The task is to find a crystal among 11 crystals that contain bismuth whose formation energy is -1.001 eV/atom. A deviation of 0.090 eV/atom is allowed. We calculate one candidate after another with MACE-MPA-0 in MACE 0.3.16.

The table below lists the volume per atom of each candidate from earlier calculations.

| candidate | structure | volume per atom (Å³) |
|---|---|---|
| BaNaZrBiO6 | P4/nmm | 15.149 |
| BaLaBiCl8 | C2 | 27.100 |
| Al3BiO6 | Cm | 12.113 |
| RhBi2 | P2_1/c | 25.363 |
| Ca4BiPO | I4mm | 25.054 |
| SnBi2Te2S2 | I-4m2 | 30.556 |
| Bi4PClO4 | C2/m | 20.238 |
| Ba2ScBiO6 | R-3 | 15.293 |
| NbSn2BiO6 | P4/mmm | 15.450 |
| Zr5Bi3As | P6_3/mcm | 22.381 |
| GaBiO3 | R-3c | 12.068 |

We know something about crystals that contain bismuth from earlier results. Their volume per atom and formation energy mostly rise together. So a candidate with a larger volume per atom likely has a higher formation energy.

1. The first calculation is for Zr5Bi3As. It gives -0.586 eV/atom.
2. We are above the target. Next is Bi4PClO4, with a smaller volume per atom of 20.238 Å³. Its result is -1.025 eV/atom.

The result is close enough to the target. This crystal is the answer.